One of 9 crystals with the spinel structure is wanted whose band gap is 2.78 eV within 0.10 eV. The band gap comes from AM05 runs in SIESTA 5.4.2, one crystal per run.

Earlier calculations give the following mean nearest-neighbour distances for the candidates.

```
candidate  mean nearest-neighbour distance (Å)
Mg2SnO4                                 2.0272
Ti2CuS4                                 2.2837
NaTi2O4                                 2.0301
Na2MoO4                                 1.9650
ZnIn2O4                                 2.0795
LiTi2S4                                 2.3579
LiTi2O4                                 1.9954
CdAl2O4                                 1.9751
MgIn2O4                                 2.0978
```

The mean nearest-neighbour distance serves as a guide here, since earlier results for crystals with the spinel structure show that a larger mean nearest-neighbour distance mostly comes with a smaller band gap. The first candidate is Na2MoO4, with a band gap of 4.28 eV. Too high, so next comes a crystal with a larger mean nearest-neighbour distance: ZnIn2O4, at 2.0795 Å. It gives 1.25 eV. A straight line through the last two results gives a target mean nearest-neighbour distance of about 2.0217 Å. Mg2SnO4, at 2.0272 Å, is the closest one left and yields 1.84 eV. The result is below the target. We move to a smaller mean nearest-neighbour distance and take CdAl2O4 (1.9751 Å), which gives 2.75 eV. This crystal matches the target value 2.78 eV, so the search stops after four runs.